Goal: among 14 crystals that contain tin, a crystal with a volume per atom of 11.92 Å³ (within 0.70 Å³). Each candidate was run singly with r2SCAN in VASP 6.6.1. The table gives the known mean atomic mass of every candidate.

| candidate | structure | mean atomic mass (u) |
|---|---|---|
| CaSnF4 | P4/mmm | 39 |
| SnSe | P6/mmm | 99 |
| SiSn2 | P3m1 | 89 |
| SnO2 | Pnnm | 50 |
| SnO | P6_3/mmc | 67 |
| MoSn | WC type | 107 |
| SiSn3O8 | Cmmm | 43 |
| SnSe2 | fluorite | 92 |
| SnSb2 | R-3m | 121 |
| SnO | wurtzite | 67 |
| CoSn3 | Cu3Au type | 104 |
| SnSe | Pnma | 99 |
| PdSn | Pnma | 113 |
| Sn2O | CdI2 type | 84 |

Previous results for crystals that contain tin had shown that the volume per atom was mostly larger where the mean atomic mass was higher. This was used to pick candidates. Started with PdSn, which gave 19.50 Å³. Above target, so the search went to Sn2O, whose mean atomic mass of 84 u is lower. Result: 19.68 Å³. Contrary to the guide, Sn2O gave a result further from the target, which showed that the mean atomic mass was not all that counted. Search continued. Result too high. Moved to a lower mean atomic mass with SnO2 (50 u): 12.12 Å³. The value fell within the tolerance, so the search ended with this crystal.